Finding a wanted effective hole mass among crystals that contain zinc

We search 8 crystals that contain zinc for one with an effective hole mass of 0.50 mₑ, within 0.01 mₑ. Each candidate is calculated in turn with PW91 in SIESTA. The structures used here come from an earlier relaxation with PBE. Earlier calculations give the band gap for every candidate, as listed here.

| candidate | structure | band gap (eV) |
|---|---|---|
| Mn2ZnCdTe4 | R3m | 0.48 |
| MgZn2SeS2 | P3m1 | 1.82 |
| Zn2Cd2HgS5 | Cm | 1.04 |
| Ba2ZnCdSe2O2 | Pm | 0.55 |
| Ba4ZnCd3Se4O4 | Pm | 0.65 |
| Zn4SiGeSn2N8 | P1 | 1.30 |
| ZnSiN2 | R3m | 0.70 |
| MgZnO2 | Cm | 1.98 |

In earlier results for crystals that contain zinc, a larger band gap usually came with a larger effective hole mass. The search makes use of this.

First we calculate Zn4SiGeSn2N8 and obtain 0.45 mₑ. The result is below the target. Next is MgZn2SeS2, with a larger band gap of 1.82 eV, which gives 0.50 mₑ. This crystal meets the target of 0.50 mₑ, so the search stops after two runs.